# Search for the biaxial strain in the (110) plane that gives SnO2 (rutile) the wanted in-plane stress

For SnO2 (rutile), the biaxial strain in the (110) plane was sought at which the calculated in-plane stress equals -14.79 GPa within 1.00 GPa. All runs used LAK in VASP. Only the settings -2.4, -1.2, +1.2 and +2.4 % were accessible in the calculations.

The search begins at -1.2 %, where the result is -7.00 GPa.

Given that more stretching needs more tensile stress, and that the value so far is too high, the next setting is -2.4 %. It gives -14.86 GPa. The result meets the target of -14.79 GPa within the tolerance, which ends the search.